**Screening crystals that contain thallium for a target band gap**

Among 9 crystals that contain thallium, we seek one with a band gap of 0.86 eV ± 0.07 eV, computing candidates in turn with revPBE using GPAW 26.7.0. All crystal structures had been relaxed with PBEsol prior to these calculations. Known values of mean atomic mass for all candidates are given below.

| candidate | mean atomic mass (u) |
|---|---|
| TlBiBr4 (Cmmm) | 122.2 |
| HfTlCu3Se4 (P-43m) | 98.8 |
| Zr3Tl (Pm-3n) | 119.5 |
| LiTl2BiCl6 (P4/mmm) | 83.7 |
| ZnTl2GeSe4 (I-42m) | 107.8 |
| TlBiI4 (Cmmm) | 153.5 |
| Mg2AlTlCl8 (Cmmm) | 47.0 |
| AlTlSb2 (P-4m2) | 118.7 |
| ScTlSe2 (R-3m) | 101.8 |

The choice is guided by earlier results for crystals that contain thallium: those with a higher mean atomic mass mostly have a smaller band gap. First, TlBiBr4 is calculated: 1.17 eV. Since the value lies above the target, we turn to TlBiI4, whose mean atomic mass is higher at 153.5 u. It gives 0.83 eV. With this result, the crystal matching 0.86 eV is found.